Goal: the biaxial strain in the (010) plane at which the Fermi velocity of AgHgPd2 (C2/m) reaches 6.059 ×10⁵ m/s, within 0.040 ×10⁵ m/s. Calculations use PBE in FLEUR. Calculations can be done for -2, -1, 0, +1 and +2 % and for no other settings.

First setting 0 %. The value comes out as 5.781 ×10⁵ m/s. This is too low. One run does not show which way to go, so a second run is made at -2 %. It gives 5.482 ×10⁵ m/s. By a straight line through the last two results, the target lies near +1.9 %. +2 % is the closest setting available. It yields 6.226 ×10⁵ m/s. The last two points on a straight line give about +1.1 % for the target. The run goes to +1 %, the nearest option, and gives 6.064 ×10⁵ m/s. The value is within the tolerance. The target was 6.059 ×10⁵ m/s. Runs made: four runs.